Control of the biaxial strain in the (001) plane to set the reflectance at 589 nm of CuBSe2 (I-42d)

At which biaxial strain in the (001) plane does CuBSe2 (I-42d) attain a reflectance at 589 nm of 30.34 % (tolerance 0.05 %)? This is addressed with r2SCAN calculations performed in VASP 6.6.1. Calculations are available only at the following settings: -4.5, -3, -1.5 and 0 %.

At 0 %, the initial calculation yields 29.87 %. With the first result, obtained at the end of the range, lying below the target, the remaining candidates all lie on one side. -1.5 % follows and yields 30.03 %. The linear estimate is -4.4 %. The nearest setting, -4.5 %, is calculated next and gives 30.83 %. A linear fit to the two most recent results places the target near -2.7 %. At -3 %, the nearest setting available, the result is 30.35 %. This lies within the tolerance, and the search ends.